My target is a density of 5.341 g/cm³ for SiGe5N8 (I-4), with a tolerance of 0.010 g/cm³. I vary the biaxial strain in the (001) plane and calculate each setting with PET-MAD-S 1.6 in UPET 0.3.1. For this question I am limited to the settings -2.4, -1.2, 0, +1.2 and +2.4 %, and I cannot place runs between them.

At 0 % I get 5.462 g/cm³. The value so far was too high. Since stretching a crystal usually lowers its density, I moved to +1.2 %, on the side this points to, and obtained 5.404 g/cm³. Drawing a straight line through the last two results, I estimate the target at roughly +2.5 %. I ran the closest available setting, +2.4 %, and got 5.347 g/cm³. This meets the target within the tolerance, so I concluded the search after three runs.